Goal: a volume per atom of 23.2 Å³ (within 0.1 Å³) for CdHgS2 (P3m1), reached by changing the pressure. Calculations were done with Stillinger-Weber in LAMMPS. Only the settings 0, 2, 4 and 6 GPa were available for the runs.

The first run, at 0 GPa, gave 25.0 Å³. Because pressure lowers the volume per atom and the last result was too high, the next setting followed directly: 2 GPa. Its run gave 24.3 Å³.

Following a straight line through the last two points, the target should be reached near 5.1 GPa. We used 6 GPa, the nearest available setting, and obtained 23.0 Å³. Since the target fell between the values at 2 GPa and 6 GPa, we tried 4 GPa, which lies between them, and got 23.6 Å³. No setting met the target. 4 GPa and 6 GPa are neighbours among the available settings and their results bracket 23.2 Å³, but neither was within the tolerance. The closest was 6 GPa, with 23.0 Å³. A straight line between the two results reaches the target at about 5.3 GPa.